We searched for the thickness of a film with (110) faces that gave BeSnAs2 (I-42d) a minimum direct gap of 0.681 eV, within 0.020 eV. The calculations used PBEsol in the unnamed code. The available settings were 4, 7.9, 11.9 and 15.8 Å. No others could be used.

We started at 11.9 Å. The result was 0.733 eV.
That was too high. One run did not show which way to go, so we tried 7.9 Å. It gave 0.831 eV.
That moved away from the target. So the next run was at 15.8 Å, on the other side. It gave 0.688 eV.
The result was close enough to the target of 0.681 eV. The search ended after three runs.